This memo describes a search among 12 films with (110) faces for one with an ionisation energy of 5.00 eV, within 0.08 eV. Candidates are calculated one by one with PBE+D3 in VASP 6.6.1. The crystal structures used here had previously been relaxed with PBE. The following table summarises the band gap of the candidates, taken from earlier calculations.

```
candidate	crystal structure	film	band gap (eV)
SiC(110)	zinc blende	13.9 Å, H-capped	1.7
NaS2(110)	I-42d	6.9 Å	2.0
SiO2(110)	C222_1	13.1 Å	1.6
InCuSe2(110)	I-42d	8.3 Å	0.6
CdO(110)	zinc blende	10.9 Å	0.5
MgZnO2(110)	P4/mmm	8.6 Å	1.2
CuInS2(110)	I-42d	5.9 Å	0.9
SiCO4(110)	C222_1	13.5 Å	3.1
InSb(110)	zinc blende	7.0 Å	0.3
RbKCl2(110)	P4/mmm	19.7 Å	4.8
GaCuSe2(110)	I-42d	8.0 Å	1.0
CuBr(110)	zinc blende	12.1 Å	1.2
```

The selection relies on a trend seen in earlier results for films with (110) faces: those with a larger band gap mostly have a higher ionisation energy.

A first calculation, for SiO2(110), gives 6.51 eV. With the result too high, a candidate with a smaller band gap is selected, namely InSb(110) at 0.3 eV. It yields 4.60 eV. A linear estimate from the last two results places the target near a band gap of 0.6 eV. The closest remaining candidate is InCuSe2(110), at 0.6 eV. Its result is 5.02 eV. This is the crystal that was sought, and the search ends.